# Identifying a crystal with a specified formation energy among crystals of space group R-3c

We sought the crystal among 11 crystals of space group R-3c whose formation energy is -3.6073 eV/atom, within 0.0900 eV/atom. The formation energy was calculated for one candidate at a time with SevenNet-0 in SevenNet. The candidates and their known mean atomic mass are listed below.

```
candidate  mean atomic mass (u)
YGaO3                        41
In2O3                        56
Cs6Cl4O                      87
NbCuO3                       41
Sc2O3                        28
CdTiO3                       42
Cs6I4O                      120
Ni3C                         47
GaBiO3                       65
Hf3O                        138
Y2O3                         45
```

Earlier results for crystals of space group R-3c show that those with a higher mean atomic mass mostly have a higher formation energy. This trend guides the choice of candidates.

1. The first candidate was CdTiO3, with a formation energy of -2.2579 eV/atom.
2. Since the value was above the target, we chose a crystal with a lower mean atomic mass. The choice was Sc2O3, at 28 u, which gave -3.5746 eV/atom.

It is therefore the crystal that was looked for. The search required two runs.